### Screening crystals of space group Pm-3m for a target density

There are 11 crystals of space group Pm-3m to choose from. The aim is a density of 6.43 g/cm³, within 0.20 g/cm³. Candidates are calculated one after the other with PBE in the unnamed plane-wave code.

For every candidate, the mean atomic mass is known beforehand. The following table gives it.

| candidate | mean atomic mass (u) |
|---|---|
| Sr3Cl4 | 58 |
| Cs3SI | 112 |
| Hf2Sb3 | 144 |
| Mo2C3 | 46 |
| Hf4N | 146 |
| HfSi3Br4 | 73 |
| In | 115 |
| Sr | 88 |
| NaH8 | 3 |
| Rb2Ag3 | 99 |
| Mo2Sn3 | 110 |

Earlier results for crystals of space group Pm-3m show a pattern. Those with a higher mean atomic mass mostly have a higher density. This guides our choice among them. Mo2C3 is the first candidate. It gives a density of 5.97 g/cm³. The result is too low. The search moves to a higher mean atomic mass. The next candidate is Sr3Cl4, at 58 u. It yields 3.16 g/cm³. Against the rule of thumb, Sr3Cl4 moved the value away from the target. The mean atomic mass is therefore not the only thing that matters. The search proceeds. Since the result is too low, the next candidate has a higher mean atomic mass. It is Mo2Sn3, whose mean atomic mass is 110 u. The calculation gives 6.30 g/cm³. This crystal meets the target within the tolerance. No further candidates are needed.